### A crystal with the wanted change in volume per atom among point defects in crystals that contain niobium

Goal: find a crystal among 13 point defects in crystals that contain niobium with a change in volume per atom of 1.8 % ± 0.2 %. Each candidate gets its own PBE+D3(BJ) run in VASP 6.6.1. For each candidate, the distance to the site's neighbours from earlier calculations is as follows.

\begin{tabular}{lrrr}
\hline
candidate & crystal structure & defect & mean distance to neighbours (Å) \\
\hline
TiNbTe2Se2 & Pm & I-doped, cell of 24 atoms & 2.805 \\
TaNbSe2S2 & P3m1 & 25\% Br & 2.647 \\
NbWSe2S2 & P3m1 & 25\% Cl & 2.519 \\
ScNbSe2S2 & P3m1 & I-doped, cell of 24 atoms & 2.853 \\
NbWSeS3 & P3m1 & Sb-doped, cell of 24 atoms & 2.638 \\
NbWTe2S2 & P3m1 & As-doped, cell of 24 atoms & 2.587 \\
NbW3Se8 & Pmm2 & Bi-doped, cell of 24 atoms & 2.772 \\
NbSnSeS3 & P3m1 & Ta-doped, cell of 24 atoms & 2.498 \\
Nb2WMoS8 & P3m1 & 16.7\% Ta & 2.447 \\
NbSbS4 & P3m1 & Zr-doped, cell of 24 atoms & 2.565 \\
NbWSe3S & P3m1 & 16.7\% Bi & 3.011 \\
KNbCl6 & P2\_1 & Hf-doped, cell of 32 atoms & 2.444 \\
NbMo3Se8 & Pmm2 & Te-doped, cell of 24 atoms & 2.704 \\
\hline
\end{tabular}

Guide for the choice: in earlier results for point defects in crystals that contain niobium, those with a larger distance to the site's neighbours mostly also have a larger change in volume per atom.

Hf-doped KNbCl6 goes first and comes out at 0.9 %. Too low. Going to a larger distance to the site's neighbours, I picked Ta-doped NbSnSeS3 (2.498 Å), which gives 0.3 %. Against the rule of thumb, Ta-doped NbSnSeS3 moved away from the target. Distance to the site's neighbours is a guide, not the whole story. Since the result was below the target, I moved to a larger distance to the site's neighbours and tried Sb-doped NbWSeS3 (2.638 Å), which gave 3.9 %. A straight line through the last two results puts the target at a distance to the site's neighbours of about 2.556 Å. Among the remaining candidates, Zr-doped NbSbS4 comes nearest, at 2.565 Å. It gives 1.9 %. That matches the target of 1.8 %, and the search is done after four runs.